## Ionisation energy across films that contain carbon

I used PBEsol in VASP to find which of 11 films that contain carbon reaches an ionisation energy of 5.62 eV. The tolerance was 0.10 eV, and each run covered one candidate. From earlier calculations we have the mean nearest-neighbour distance for each candidate:

```
candidate       crystal structure                    film  mean nearest-neighbour distance (Å)
SiCO4(110)                 C222_1                   4.4 Å                               1.4344
Cs2PtC2(11-20)              P-3m1                  11.2 Å                               2.1363
CsCNO(010)                   Pnma                   9.6 Å                               1.6754
Si2GeSnC2(010)                 Cm                   6.9 Å                               1.9675
Al2TeC(11-20)                 R3m                   7.3 Å                               2.0897
TaSiC2(11-20)                 R3m                   6.4 Å                               1.8858
KSeCN(010)                   Pbcm                  10.0 Å                               1.7509
TiSiC2(10-10)              P6_3mc                  11.2 Å                               1.8980
ZrSiC2(11-20)                 R3m                   8.2 Å                               1.9351
CdSiTeC(11-20)                R3m                   5.8 Å                               2.0612
K2PtC2(11-20)                   –  10 Å, K at the surface                               2.0227
```

I went by a trend seen in earlier results for films that contain carbon. Those with a larger mean nearest-neighbour distance mostly have a lower ionisation energy.

The search began with CdSiTeC(11-20). That gives 5.20 eV. The value is too low. Next came K2PtC2(11-20), with a smaller mean nearest-neighbour distance of 2.0227 Å. That gives 2.34 eV. K2PtC2(11-20) took the result further from the target. That shows the mean nearest-neighbour distance is only a rough guide. Being below the target, this pointed towards a smaller mean nearest-neighbour distance, so I took CsCNO(010) next, with a mean nearest-neighbour distance of 1.6754 Å, and got 5.55 eV. This is the one. The search among the crystals stops here.